**Search for a target density among crystals that contain oxygen**

Which of 11 crystals that contain oxygen has a density of 6.87 g/cm³, within 0.10 g/cm³? To answer this, the density is computed for each candidate in turn, with PBEsol in the unnamed code. The table below lists each candidate together with its mean atomic mass, which is already known.

| candidate | structure | mean atomic mass (u) |
|---|---|---|
| Cd4Bi2O | I4/mmm | 126.2 |
| Nd2MnO4 | Fmmm | 58.2 |
| K2TaNbO6 | Fm-3m | 44.8 |
| Na3NbO8 | I-42m | 24.2 |
| PbSb2O6 | R3 | 60.7 |
| CuScO2 | P6_3/mmc | 35.1 |
| La2O3 | P-3m1 | 65.2 |
| AlBiO3 | P6_3/mmc | 56.8 |
| Zr3SnPb2O9 | P-3m1 | 63.4 |
| TiVMnFeO6 | R3 | 30.6 |
| SiGeSn2O8 | P-1 | 38.8 |

The choice was guided by a trend found in earlier results for crystals that contain oxygen: where the mean atomic mass is higher, the density is mostly higher as well.

Starting with Cd4Bi2O, the calculated value is 9.07 g/cm³. Since the result is too high, La2O3 is chosen next for its lower mean atomic mass of 65.2 u. Its calculated value is 6.78 g/cm³. Its value lies within the tolerance, and it is thus the crystal sought.